**Finding the biaxial strain in the (001) plane at which SrHfO3 (I4/mcm) reaches a target mean nearest-neighbour distance**

We sought the biaxial strain in the (001) plane at which the mean nearest-neighbour distance of SrHfO3 (I4/mcm) reaches 2.1716 Å, within 0.0010 Å, using PBE calculations in VASP 6.6.1. Runs can be carried out only at -2.4, -1.6, -0.8 and 0 %, with no intermediate settings.

The search starts at 0 % with a result of 2.1945 Å. So far the value is too high. It is known that stretching a crystal usually moves its atoms apart, and the search therefore continues with -0.8 %, for which we obtain 2.1873 Å.

The linear estimate based on the last two runs is about -2.54 %, and the closest setting that can be used, -2.4 %, gives 2.1717 Å. This agrees with the target of 2.1716 Å within the tolerance, and the search therefore ends here.